We look for the pressure at which NiSi (Pnma) has a lattice parameter a of 5.0483 Å. A deviation of up to 0.0050 Å is accepted. Each run is a PET-OMAD-S calculation with UPET. The list of possible settings is fixed: 0, 2, 4 and 8 GPa. Runs at other settings are not possible.

The first run, at 0 GPa, gives 5.0989 Å. The search stands at a value that is too high. It is known that pressure usually shortens the lattice parameters. Following that, the next setting is 2 GPa. It gives 5.0752 Å. A linear estimate from the last two points puts the target near 4.3 GPa. We run 4 GPa, the closest setting. It gives 5.0501 Å. This matches 5.0483 Å within the tolerance. No further runs are needed.

The runs above are summed up in the next table. Rows follow the order of the runs.

| pressure (GPa) | a (Å) |
|---|---|
| 0 | 5.0989 |
| 2 | 5.0752 |
| 4 | 5.0501 |